Runs with PBEsol in VASP are used to pin down the biaxial strain in the (11-20) plane at which the minimum direct gap of AlInAs2 (P3m1) equals 0.582 eV, to within 0.008 eV. We can run at -3, -2, -1 and 0 % and at no other settings.

Starting at 0 %, the result is 0.527 eV. As the opening run used the end-most setting and the result was too low, the search can only go one way from here. -1 % gave 0.585 eV. This meets the target of 0.582 eV to within the tolerance, and the search ends.